PtS (P4_2/mmc): the biaxial strain in the (001) plane that gives a chosen volume per atom

The volume per atom of PtS (P4_2/mmc) is to be brought to 18.51 Å³, within 0.02 Å³, by choosing the biaxial strain in the (001) plane. The calculations use GPAW 26.7.0 with PBEsol. Calculations can be done at -0.75, 0, +0.75 and +1.5 % and at no other setting.

At 0 %, the first run gives 18.35 Å³. It is known that stretching a crystal usually gives it more volume. With the current value too low, the search continues at +0.75 %, which yields 18.51 Å³. This agrees with 18.51 Å³ to within the tolerance, and the search is complete.